# Identifying a crystal of specified effective electron mass among crystals of three elements

Among 11 crystals of three elements, one with an effective electron mass within 0.020 mₑ of 0.491 mₑ is sought. Calculations are performed with r2SCAN in GPAW for a single candidate at a time.

For each candidate, the minimum direct gap is available from earlier calculations. The values are as follows.

```
candidate         structure  minimum direct gap (eV)
ZnCdO2                P-4m2                    0.341
Lu2H2C                I-4m2                    1.647
Sn2TeS3                  C2                    1.868
Mg4As2Se              P-6m2                    1.168
Cd4Te3S                  Cm                    0.813
SrHfO3     cubic perovskite                    4.650
Al3BN4                P-43m                    4.013
NaCu2Br3               Cmcm                    1.830
MgZn3O4                  Pm                    1.635
BaNaF3     cubic perovskite                    6.791
ScIn2N3                P3m1                    0.986
```

The choice of candidates is guided by earlier results for crystals of three elements, in which a larger minimum direct gap mostly accompanies a larger effective electron mass.

The first calculation, for ZnCdO2, gives 0.082 mₑ.

As the result falls short of the target, the next candidate should have a larger minimum direct gap. Sn2TeS3, at 1.868 eV, is chosen and yields 0.350 mₑ.

This is too low, so a crystal with a larger minimum direct gap is taken next. The choice is Al3BN4, with a minimum direct gap of 4.013 eV, and it gives 0.459 mₑ.

Drawing a straight line through the two most recent results, one expects the target at a minimum direct gap of roughly 4.643 eV. Among those left, SrHfO3 (4.650 eV) is nearest, and its result is 0.490 mₑ.

Accordingly, this is the crystal sought, and the search is concluded.